In this example we search among 10 crystals that contain nickel. The goal is a maximum atomic spin moment of 3.49 μB, within 0.07 μB. We run AM05 calculations in SIESTA 5.4.2, one candidate after another. The structures used here were not relaxed with the same method. They were relaxed beforehand with PBEsol.

For each candidate, the density of states near the Fermi level has been calculated before. These values are collected below.

```
candidate             DOS within 0.2 eV of the Fermi level (states/eV per atom)
MnFe3Ni4 (P2/m)                                                           0.963
Mn5Ni2Pt3 (P4/mmm)                                                        0.654
MnInNi2 (Heusler)                                                         0.681
Fe3Ni2 (C2/m)                                                             1.140
Co3NiPt (P3m1)                                                            0.936
VNiSi (half-Heusler)                                                      1.343
MnFeNi6 (Fm-3m)                                                           0.822
Fe5Ni2Pt3 (P4/mmm)                                                        0.744
CoNiPt2 (Pmmm)                                                            1.185
Fe2Ni5Pt (P4/mmm)                                                         0.784
```

We can use earlier results for crystals that contain nickel. In these, a higher density of states near the Fermi level usually comes with a smaller maximum atomic spin moment. So the density of states near the Fermi level helps us choose. The first candidate is Mn5Ni2Pt3. Its maximum atomic spin moment comes out as 3.72 μB. The value lies above the target. The next candidate should have a higher density of states near the Fermi level. MnInNi2 has 0.681 states/eV per atom, and it gives 3.53 μB. So this crystal matches the target of 3.49 μB. We can stop the search now.